## Search among crystals of three elements for a target Debye temperature

To identify which of 11 crystals of three elements reaches a Debye temperature of 469.86 K, within 20.00 K, the candidates are calculated in turn with HSE06 in the unnamed code. Each candidate is listed below with its mean atomic mass, known in advance.

```
candidate              mean atomic mass (u)
Hf3VCo4 (Im-3m)                      102.77
TiPtGe (half-Heusler)                105.19
Zr2TeSe (Amm2)                        97.25
YTaN2 (P6_3/mmc)                      74.47
VCrNi8 (P4/m)                         57.25
La2CuAu (P4/mmm)                     134.58
La2CuAg (P4/mmm)                     112.31
Co2IrSn3 (Cmmm)                      111.04
NbAl5Ni2 (I4/mmm)                     43.15
BaSrO2 (P-3m1)                        64.24
La2CdCu (P4/mmm)                     113.44
```

Earlier results for crystals of three elements show that a higher mean atomic mass mostly goes with a lower Debye temperature. This is used to guide the choice.

For La2CuAg, taken first, the Debye temperature is found to be 195.10 K. As the value is too low, BaSrO2 is calculated next, its mean atomic mass being lower at 64.24 u. The result is 318.93 K. Too low a value is obtained, so the search moves to a lower mean atomic mass. For NbAl5Ni2, with 43.15 u, the result is 594.33 K. With a straight line through the last two results, the target is placed at a mean atomic mass of about 52.68 u. Of the candidates left, VCrNi8 is nearest, at 57.25 u, and the result is 473.04 K. The target value of 469.86 K is reached with this crystal, after four runs in total.